The question here is which of 8 crystals of space group Immm has an effective electron mass of 0.222 mₑ, within 0.030 mₑ. The effective electron mass is calculated for one candidate at a time with r2SCAN in VASP 6.6.1.

Earlier calculations give the band gap of each candidate, as listed below.

```
candidate,band gap (eV)
Y2TaNbO8,2.768
ZrSn3O8,2.484
SiSn3O8,2.254
ZrSi3O8,3.770
ZrHf3O8,4.300
AlGa2N3,1.929
GeSn3O8,1.717
ZrGe3O8,2.303
```

As earlier results for crystals of space group Immm show, those with a larger band gap tend to have a larger effective electron mass, which serves as a guide in choosing candidates.

For ZrGe3O8, the first candidate, the effective electron mass comes out as 0.295 mₑ.

The result is too high, so the next candidate should have a smaller band gap: AlGa2N3, at 1.929 eV, which gives 0.300 mₑ.

Contrary to expectation, the value for AlGa2N3 moves away from the target. Clearly band gap is not the only factor, and the search continues. Since the value is too high, a crystal with a smaller band gap is chosen next. This is GeSn3O8, with 1.717 eV, and it gives 0.219 mₑ.

This crystal is therefore the one that was sought.